**Selecting a candidate by effective hole mass from crystals that contain indium**

Question: which of 9 crystals that contain indium has an effective hole mass of 2.467 mₑ, within 0.060 mₑ? The effective hole mass is calculated for one candidate at a time with PBE+D3 in SIESTA. For each candidate, the band gap is already known from earlier calculations:

```
candidate           band gap (eV)
AlGaInP3 (Cm)                1.11
LiInTe2 (I-42d)              1.48
Al2In2SiO8 (C2/m)            1.80
Al7InP8 (R3m)                1.01
In2Ag3BiO6 (C2/m)            1.73
GaInP2 (Cm)                  0.99
Al3InSb2As2 (Cmm2)           0.56
Ga7InSe4S4 (Cm)              0.94
Al2InAsP2 (I-4m2)            1.58
```

Within crystals that contain indium, the band gap and the effective hole mass have tended to rise together: those with a larger band gap mostly have a larger effective hole mass. This informs the choice.

The first candidate is Al7InP8, and its effective hole mass comes out as 0.402 mₑ. Next, Al2In2SiO8, picked for its larger band gap of 1.80 eV because the last value was too low. It returns 2.470 mₑ. Target of 2.467 mₑ met. This crystal is the one the search was after.